Choice of biaxial strain in the (001) plane for a target density of TiWO4 (I-4m2)

For TiWO4 (I-4m2), the biaxial strain in the (001) plane giving a density of 7.79 g/cm³ (within 0.02 g/cm³) is determined by PBEsol calculations in GPAW. Only the settings -2.25, -1.5, -0.75 and 0 % are accessible to the calculations.

A first run at 0 % gives 7.57 g/cm³.

The result so far is too low. The search continues on the side indicated by the fact that stretching a crystal usually lowers its density, with -0.75 % giving 7.67 g/cm³.

The last two runs, joined by a straight line, point to about -1.65 %. The nearest setting, -1.5 %, gives 7.76 g/cm³.

The step was too small. Going further, to -2.25 %, gives 7.85 g/cm³.

With the target of 7.79 g/cm³ falling between the results for the neighbouring settings -2.25 % and -1.5 %, and neither within tolerance, the search ends without a match. The best available setting is -1.5 %, giving 7.76 g/cm³. The target would be reached at about -1.75 % on a straight line between the two.